Here the question is which of 10 crystals of space group I-4 that contain tellurium gives a band gap of 0.65 eV. A deviation of 0.03 eV is allowed. The band gap is calculated candidate by candidate, using PBEsol in Quantum ESPRESSO 7.5.

For each candidate, the mean atomic mass is known in advance. It is shown below.

```
candidate,mean atomic mass (u)
Tl2CdTe4,147
ZnCd2HgTe4,125
Ag2SnPbTe4,132
Au2SnPbTe4,154
Cu2SnPbTe4,120
In2CdTe4,122
BeTe4S,92
Li2AlGaTe4,78
Cd5Te4Se,115
AlGaAg2Te4,103
```

The choice is guided by earlier results. In crystals of space group I-4 that contain tellurium, the mean atomic mass and the band gap mostly move in opposite directions. A higher mean atomic mass points to a smaller band gap. The first candidate is Cu2SnPbTe4. Its band gap comes out at 0.00 eV. Too low. The next candidate needs a lower mean atomic mass. That is AlGaAg2Te4, at 103 u. Its result is 0.65 eV. The search ends here. This crystal is the one sought.